**Finding a wanted Young's modulus among crystals of space group Pm-3m**

The task is to find which of 13 crystals of space group Pm-3m has a Young's modulus of 113.4 GPa, within 7.0 GPa. The Young's modulus is calculated for one candidate at a time, with MACE-MPA-0 in MACE.

For each candidate, the mean nearest-neighbour distance is known from previous calculations. The table collects these values.

| candidate | mean nearest-neighbour distance (Å) |
|---|---|
| Mn3GaC | 2.093 |
| GaFe3N | 2.035 |
| Sb | 3.106 |
| HfNb3N4 | 2.239 |
| MgCo3C | 2.042 |
| CdPb3S4 | 2.954 |
| Nb15Al | 2.855 |
| Mg3CuO4 | 2.125 |
| Cd4SO3 | 2.484 |
| LaSc3B | 2.618 |
| In4CN3 | 2.350 |
| Y3ScO | 2.650 |
| NbO | 2.124 |

Among crystals of space group Pm-3m, a larger mean nearest-neighbour distance mostly goes with a lower Young's modulus. Earlier results show this. The choice of candidate follows from it. The search starts with GaFe3N. The result is 189.2 GPa. This lies above the target. The search moves to a larger mean nearest-neighbour distance. The candidate is In4CN3 (2.350 Å), and it gives 236.4 GPa. The value for In4CN3 lies further off than before. Other things besides the mean nearest-neighbour distance matter. The search proceeds. Since the result is too high, the next candidate has a larger mean nearest-neighbour distance. This is CdPb3S4, with 2.954 Å. Its result: 63.0 GPa. Drawn straight through the last two results, the line meets the target near 2.778 Å in mean nearest-neighbour distance. Nb15Al comes nearest of the rest, at 2.855 Å. The value is 53.9 GPa. Against the rule of thumb, Nb15Al moved the value away from the target. The mean nearest-neighbour distance does not settle everything. The search carries on. To raise the value, LaSc3B is calculated (mean nearest-neighbour distance 2.618 Å, smaller): 87.7 GPa. Linear estimate: the target lies at a mean nearest-neighbour distance of about 2.438 Å. Among those left, Cd4SO3 is closest, with 2.484 Å. It gives 109.8 GPa. It matches the target of 113.4 GPa. The search stops after six runs.